The question considered here is which of 12 crystals that contain oxygen has a minimum direct gap of 1.681 eV, within 0.200 eV. The minimum direct gap is calculated for one candidate at a time with r2SCAN in the unnamed plane-wave code. Earlier calculations provide the formation energy for every candidate. These values are given in the following table.

| candidate | structure | formation energy (eV/atom) |
|---|---|---|
| LiGeBO4 | I-4 | -2.259 |
| Lu4S5O | C2 | -2.510 |
| VCu3O4 | I-42m | -1.341 |
| Zr3GeO8 | Pmmm | -2.975 |
| Ag2H6SeSO10 | P1 | -0.924 |
| Ba2Nb2O7 | C2/m | -3.082 |
| AlInCdO4 | R3m | -2.123 |
| Y2ScCu3O6 | C2/m | -2.589 |
| Ba2ZrGeO6 | P4/mmm | -2.964 |
| MgZn2Sn3O6 | P3m1 | -1.446 |
| HfSnO4 | Cm | -2.716 |
| MoSeO6 | Cmmm | -1.051 |

The selection is guided by a trend found earlier for crystals that contain oxygen: those with a higher formation energy tend to have a smaller minimum direct gap.

VCu3O4 is calculated first and gives 0.555 eV. A lower formation energy is called for, as the last value was too low. For AlInCdO4, with a formation energy of -2.123 eV/atom, the calculation gives 1.657 eV. The search thus ends with this crystal, whose value matches the target of 1.681 eV within the tolerance.